**A wanted maximum zone-centre phonon frequency without LO shift and where to find it among crystals that contain tantalum**

Our task is to find, among 12 crystals that contain tantalum, a crystal with a maximum zone-centre phonon frequency without LO shift of 401.3 cm⁻¹, within 20.0 cm⁻¹. Each candidate is calculated in turn with SevenNet-0, using SevenNet. For each candidate the mean atomic mass is already known, as the following table shows.

| candidate | structure | mean atomic mass (u) |
|---|---|---|
| ZrTaCl6 | Fm-3m | 61 |
| TaNb3N4 | Imm2 | 64 |
| TaCo2Ir | P4/mmm | 123 |
| Ta2S5 | Cmmm | 75 |
| RbTaN2 | R-3m | 74 |
| TiTaW2 | P4mm | 149 |
| TaNbSiC | R3m | 78 |
| TaW3 | P2/m | 183 |
| Li2TaSe2 | P-4m2 | 71 |
| TaAl2Ru | I-4m2 | 84 |
| HfTaSi4 | Pmma | 79 |
| Li2TaNbS6 | R3 | 48 |

Our choice is guided by earlier results for crystals that contain tantalum, in which a higher mean atomic mass mostly went along with a lower maximum zone-centre phonon frequency without LO shift.

Beginning with TaNb3N4, we find a maximum zone-centre phonon frequency without LO shift of 509.3 cm⁻¹. As the last result is too high, we pick HfTaSi4, whose mean atomic mass of 79 u is higher, and find 390.0 cm⁻¹. Since this is within the tolerance of the target, this crystal is the one we were looking for.